The task is to pick from 9 films that contain tin the one whose minimum direct gap is 3.962 eV, to within 0.060 eV. Each candidate in turn is calculated with HSE06, using the unnamed code. We already know the mean nearest-neighbour distances from earlier calculations. They are:

```
candidate	crystal structure	film	mean nearest-neighbour distance (Å)
CaSnO3(11-20)	R-3	11.0 Å	2.07
Sn2Te5(100)	C2/m	5.8 Å	2.82
BeAg2SnS4(100)	I-4	14.1 Å	2.23
Cd2SiSnP4(100)	I-4	5.8 Å	2.36
GeSn4Te5(100)	I4	4.9 Å	2.82
Zn2GeSnAs4(100)	I-4	5.7 Å	2.44
Ag2SnTe2Se(010)	Cmc2_1	13.4 Å	2.68
MgSn2Pb2Se5(100)	Imm2	8.3 Å	2.71
CdSnO3(11-20)	R3c	8.3 Å	2.04
```

For films that contain tin, earlier results show that a larger mean nearest-neighbour distance mostly goes with a smaller minimum direct gap. This guides the choice.

The first candidate is Sn2Te5(100). Its minimum direct gap comes out as 1.572 eV.

The value is too low. Next comes CaSnO3(11-20), whose mean nearest-neighbour distance is smaller, at 2.07 Å. It gives 3.973 eV.

This crystal fits. No further candidate is needed.